## Searching crystals of space group Pca2_1 for a target band gap

Here I try to find, out of 13 crystals of space group Pca2_1, one whose band gap is 4.433 eV within 0.200 eV. Each candidate is calculated separately with PBEsol in Quantum ESPRESSO 7.5.

For each candidate, the mean nearest-neighbour distance is available from earlier calculations:

<table>
<tr><th>candidate</th><th>mean nearest-neighbour distance (Å)</th></tr>
<tr><td>PdSeS</td><td>2.278</td></tr>
<tr><td>ZrS2</td><td>2.513</td></tr>
<tr><td>WMoC</td><td>2.092</td></tr>
<tr><td>LiSiNO</td><td>1.719</td></tr>
<tr><td>IrSbSe</td><td>2.545</td></tr>
<tr><td>IrSbS</td><td>2.437</td></tr>
<tr><td>ZrO2</td><td>2.066</td></tr>
<tr><td>MnTeS</td><td>2.384</td></tr>
<tr><td>AlBN2</td><td>1.663</td></tr>
<tr><td>PtGeSe</td><td>2.467</td></tr>
<tr><td>GaAlN2</td><td>1.902</td></tr>
<tr><td>ZrSe2</td><td>2.631</td></tr>
<tr><td>ScAlN2</td><td>1.941</td></tr>
</table>

Earlier results for crystals of space group Pca2_1 show that those with a larger mean nearest-neighbour distance mostly have a smaller band gap. I used this to choose among the candidates.

GaAlN2 comes first, and its band gap is 2.977 eV. The last result falls short, so I turn to AlBN2, whose mean nearest-neighbour distance of 1.663 Å is smaller. This gives 4.322 eV. This is the crystal I was looking for.